**Finding the strain along [0001] under uniaxial stress that sets the volume per atom of YAlIn2O6 (R3)**

Worked exercise: using r2SCAN in VASP, determine the strain along [0001] under uniaxial stress for which the volume per atom of YAlIn2O6 (R3) equals 12.099 Å³ to within 0.007 Å³. Only the settings -0.8, 0, +0.8 and +1.6 % can be computed. Intermediate values are not available.

A first calculation at 0 % yields 12.048 Å³. As the current value is too low and stretching a crystal usually gives it more volume, the search moves to +1.6 %. This gives 12.147 Å³.

Drawing a straight line through the two most recent results, we expect the target near +0.82 %. We therefore run at +0.8 %, the closest setting to hand, and obtain 12.098 Å³. This meets the target of 12.099 Å³ within the tolerance, and the search ends after three runs.